A screen of crystals of space group I4/mmm for a chosen heat capacity at 300 K

Which of 11 crystals of space group I4/mmm has a heat capacity at 300 K of 22.20 J/(K·mol of atoms), within 0.20 J/(K·mol of atoms)? The heat capacity at 300 K is calculated for one candidate at a time with PBEsol in VASP. Previous calculations have determined the volume per atom of each candidate. These values are collected in the table below.

\begin{tabular}{lr}
\hline
candidate & volume per atom (Å³) \\
\hline
Hf2TiN3 & 10.8 \\
Zr2HfCN2 & 12.0 \\
WSi2 & 13.4 \\
BaRu2As2 & 20.7 \\
ScAg2 & 18.0 \\
Sc2AlN3 & 10.4 \\
HfTi3H8 & 7.4 \\
Sc2InN3 & 11.7 \\
Sc2GaN3 & 10.7 \\
SrRh2P2 & 17.8 \\
TaAl3 & 15.6 \\
\hline
\end{tabular}

Previous results for crystals of space group I4/mmm point to a common trend, in which candidates with a larger volume per atom mostly have a higher heat capacity at 300 K. This trend is used to pick the next candidate.

The first calculation is for ScAg2. Its heat capacity at 300 K comes out as 24.73 J/(K·mol of atoms).

To bring the value down, the next candidate should have a smaller volume per atom. The choice is WSi2, at 13.4 Å³, which gives 21.58 J/(K·mol of atoms).

From the last two points, a straight line predicts a volume per atom of roughly 14.3 Å³. The nearest remaining crystal is TaAl3, with 15.6 Å³. It yields 22.32 J/(K·mol of atoms).

With this result inside the tolerance, the crystal is identified, and the workflow stops after three runs.